Goal: find the pressure that gives TiNbGe4 (F222) a lattice parameter b of 8.2782 Å, to within 0.0200 Å. Each run is an r2SCAN calculation in VASP. The search is limited to 0, 5, 10 and 20 GPa. Runs at other settings are not possible.

Starting at 0 GPa yields 8.6745 Å.

The current value is too high, and pressure usually shortens the lattice parameters. We therefore try 5 GPa and get 8.5481 Å.

From the last two runs, a straight line hits the target at roughly 15.7 GPa. At 20 GPa, the closest setting, the result is 8.2726 Å.

This lies within the tolerance of the target. The search took three runs.

Below is the full list of runs, in the order they were made.

```
pressure (GPa)	b (Å)
0	8.6745
5	8.5481
20	8.2726
```